This section identifies which of 14 crystals that contain selenium has a minimum direct gap of 4.46 eV, within 0.06 eV. The minimum direct gap is calculated for one candidate at a time with r2SCAN in VASP. Before these calculations, the structures had been relaxed using r2SCAN+D3(BJ). For each candidate, the mean atomic mass is available in advance:

```
candidate     structure  mean atomic mass (u)
ZrSnSe2S2          P3m1                    72
Mo4Se5S3             Cm                    73
GaSe               C2/m                    74
BiSbTe2Se          P2/m                   133
SnSeS              P3m1                    77
Hf4TiSe8S2         P3m1                    97
ZrHf4Se10          C2/m                   106
Sb2Se3             Pnma                    96
HfSeS               R3m                    97
ScInSe3            P3m1                    79
GaSe             P6_3mc                    74
SeCO                R3m                    36
Bi2Sb4Te3Se6       C2/m                   117
Hf3SeS5              R3                    86
```

Earlier results for crystals that contain selenium show that those with a higher mean atomic mass mostly have a smaller minimum direct gap. This trend guides the choice of candidates. The search begins with ScInSe3, whose minimum direct gap comes out as 1.35 eV. Since the result is too low, SeCO is chosen next for its lower mean atomic mass (36 u). Its calculation yields 4.49 eV. This crystal thus meets the target of 4.46 eV within the tolerance and ends the search after two runs.